Calculations with PBEsol in Quantum ESPRESSO 7.5 are used to track down the biaxial strain in the (001) plane at which the density of Ga2O3 (C2/m) comes to 6.063 g/cm³, allowing a margin of 0.020 g/cm³. Runs are available at -2.4, -1.2, 0, +1.2 and +2.4 % and at no other settings.

Starting at -1.2 %, the calculation returns 5.983 g/cm³. So far the result is too low. Physics offers a guide here: stretching a crystal usually lowers its density. Following that hint, the next run uses -2.4 % and yields 6.074 g/cm³. That falls inside the tolerance, which brings the search to a close. To reach exactly 6.063 g/cm³, interpolation between the runs points to about -2.25 %.